Screening of crystals of space group Pm for a target Young's modulus

Which of 14 crystals of space group Pm has a Young's modulus of 104 GPa, within 10 GPa, is determined by calculating the Young's modulus for one candidate at a time with SevenNet-l3i5 in SevenNet.

The table below lists the mean nearest-neighbour distance of each candidate, taken from earlier calculations.

\begin{tabular}{lr}
\hline
candidate & mean nearest-neighbour distance (Å) \\
\hline
Ge3SnTe2S2 & 2.6342 \\
Pd2PtRuSi4 & 2.4322 \\
NiPt4WMoSi5 & 2.4318 \\
AlGa2In5Sb5P3 & 2.5991 \\
YSc6AlN8 & 2.1900 \\
HfTiH2 & 1.9060 \\
NiPdPt2Ge4 & 2.4671 \\
Mg3CdCo2Te6 & 2.6661 \\
In8As3P5 & 2.5961 \\
Ga3In3TeSe5 & 2.8300 \\
MnW3B8 & 1.9110 \\
Zr2Hf4C3N3 & 2.2762 \\
ZrV3Si2Ge2 & 2.4843 \\
NiRuSiGe & 2.3954 \\
\hline
\end{tabular}

Among crystals of space group Pm, a larger mean nearest-neighbour distance has mostly gone with a lower Young's modulus in earlier results. The choice of candidate is guided by this.

Calculation of the first candidate, NiPdPt2Ge4, yields 79 GPa. A smaller mean nearest-neighbour distance is sought because the last value is too low. The candidate NiRuSiGe (2.3954 Å) is taken and gives 162 GPa. The last two results, joined by a straight line, point to a mean nearest-neighbour distance of about 2.4455 Å. The candidate Pd2PtRuSi4, with 2.4322 Å, lies closest and gives 125 GPa. No crystal was found. The mean nearest-neighbour distance sought was narrowed to the range from 2.4322 Å to 2.4671 Å by the results and the guiding rule, and no untried candidate falls within it. The closest value, 125 GPa, was recorded for Pd2PtRuSi4.